## Which of the crystals that contain germanium has the wanted density

Goal: among 8 crystals that contain germanium, one with a density of 7.53 g/cm³, within 0.20 g/cm³. The density is calculated per candidate with PBEsol in VASP 6.6.1. For guidance we use the mean atomic mass, which is known for all candidates:

```
candidate	structure	mean atomic mass (u)
MgGeAsN	P3m1	46
GePb3C2	P6_3mc	120
TiPd2PtSi3Ge	Pm	77
TiCo4Ge	P-6m2	59
MgZnSiGeO6	Cc	29
VW3Si7Ge	Cm	73
Si7GeC8	F-43m	23
GeSn5C4	P3m1	71
```

Earlier results for crystals that contain germanium show that those with a higher mean atomic mass mostly have a higher density. This guides the choice of the next candidate.

The first candidate is Si7GeC8. Its density comes out as 3.60 g/cm³.

The value is too low. VW3Si7Ge, with a higher mean atomic mass of 73 u, comes next and gives 9.02 g/cm³.

The last two results, joined by a straight line, point to a mean atomic mass near 59 u. Running TiCo4Ge, whose mean atomic mass of 59 u is the nearest among those left, gives 8.75 g/cm³.

We need a lower value and therefore a lower mean atomic mass. The next candidate, MgGeAsN (46 u), yields 4.31 g/cm³.

The search ends without a match. Based on the results so far and the search rule, the wanted crystal should have a mean atomic mass between 46 u and 59 u, but none of the untried candidates falls in that range. The closest result came from TiCo4Ge, with 8.75 g/cm³.